The question here is which of 12 crystals of space group Cm reaches a bulk modulus of 58.47 GPa, give or take 1.00 GPa. We calculated the bulk modulus one candidate at a time, using Stillinger-Weber in LAMMPS. We start from the volumes per atom of the candidates, which were calculated before:

```
candidate    volume per atom (Å³)
Zn4HgSe2S3                   22.0
Zn3CdHg4Te8                  31.6
Zn2CdTe2Se                   28.1
ZnCdHgSe3                    26.1
ZnCd2HgS4                    23.6
Zn2Cd3HgS6                   23.1
ZnCd2HgTe4                   32.4
Zn3CdSeS3                    21.8
ZnHg3Te2Se2                  29.3
Zn5Te3Se2                    26.1
Zn4CdSe2S3                   22.0
ZnCd2HgSe4                   26.5
```

Among crystals of space group Cm, earlier results show that a lower bulk modulus is mostly found where the volume per atom is larger. This guided our choice.

We started with Zn5Te3Se2, which gives 72.11 GPa. This is higher than we want, so we went to ZnHg3Te2Se2, whose volume per atom of 29.3 Å³ is larger. We get 50.51 GPa. From a straight line through the last two results, the target lies at a volume per atom of about 28.1 Å³. The nearest candidate left is Zn2CdTe2Se, with 28.1 Å³, giving 58.42 GPa. That is close enough, so this is the one.